The question addressed here is at which strain along [001] under uniaxial stress the transverse strain of CdTe (zinc blende) reaches 0.424 %, within 0.040 %. It is answered by SCAN calculations in GPAW 26.7.0. Runs can be performed at -1, -0.5, +0.5 and +1 % and at no other settings.

The first run, at +0.5 %, gives −0.198 %.

The current value is too low. It is known that a crystal that is stretched in one direction usually shrinks across it. The search therefore moves to −1 %, which yields 0.400 %. With 0.400 % at −1 %, the target of 0.424 % is met, after two runs.